## AlGaIn2S6 (P-6m2): finding the right pressure for a target band gap

Here's the question. At what pressure does the band gap of AlGaIn2S6 (P-6m2) reach 0.858 eV, within 0.007 eV? We answer it with r2SCAN calculations in the unnamed plane-wave code. Runs are possible at 0, 0.5, 1, 1.5 and 2 GPa. That's the full list.

Start with 0 GPa. It comes out at 0.758 eV. Too low at the extreme setting. So we can drop that end and look only the other way. 1 GPa is next. The result is 0.828 eV. The straight line through the last two results reaches the target near 1.43 GPa. So next is 1.5 GPa, the closest we have. That gives 0.862 eV. That is within the tolerance. We stop here.